This workflow searches for the biaxial strain in the (001) plane that brings the mean nearest-neighbour distance of Ba2TaRuO6 (P4/mmm) to 2.1788 Å (tolerance 0.0010 Å). Each run is a PBE calculation in VASP 6.6.1. Calculations can be carried out only at 0, +1, +2 and +3 %, so any answer is restricted to these settings.

We start at 0 %, which gives 2.1692 Å.

Because stretching a crystal usually moves its atoms apart and the current value is too low, the workflow selects +1 % as the next setting. It returns 2.1790 Å.

That is within the tolerance of the target value, and no further runs are needed.